## Finding the pressure at which CoNiSi4 (P4/mmm) reaches a target lattice parameter c

The question is at which pressure the lattice parameter c of CoNiSi4 (P4/mmm) reaches 5.4608 Å, within 0.0060 Å. This can be answered with calculations using CHGNet 0.3.0 in the chgnet package. Runs can be set up at 0, 1.5, 3 and 6 GPa, but not at any setting other than these.

The first calculation is at 0 GPa and yields 5.4785 Å.

The value so far is too high. Since pressure usually shortens the lattice parameters, the next setting to try is 1.5 GPa, which gives 5.4642 Å.

That falls within the tolerance around the target, which ends the search.